Selecting among crystals of space group P4mm by density of states near the Fermi level

The search covers 11 crystals of space group P4mm and stops at one whose density of states near the Fermi level is 0.83 states/eV per atom, within 0.03 states/eV per atom. Calculations use revTPSS in VASP, one candidate per run. The crystal structures were relaxed beforehand with a different method, PBEsol.

Each candidate's mean atomic mass is available in advance and appears in the table below.

```
candidate,mean atomic mass (u)
ZnAlGe,55.0
Nb2CuAg,89.3
Fe2Ni3Pt3,109.1
Sc2CuAg,65.3
LiZnAl,33.1
Cr2Cu2AsP,56.2
ZnAlIn,69.1
In2Fe2SeC,72.1
MnFe2Ni5Pt2,85.0
ZnAlCd,68.3
MnFeNiPt,91.1
```

The choice of candidate follows a trend from earlier results for crystals of space group P4mm: where the mean atomic mass is higher, the density of states near the Fermi level is mostly higher as well.

For MnFeNiPt, the first candidate, the result is 0.64 states/eV per atom. Too low. The next candidate, Fe2Ni3Pt3, has a higher mean atomic mass of 109.1 u and gives 0.80 states/eV per atom. This crystal is the one that was looked for, and the search ends after two runs.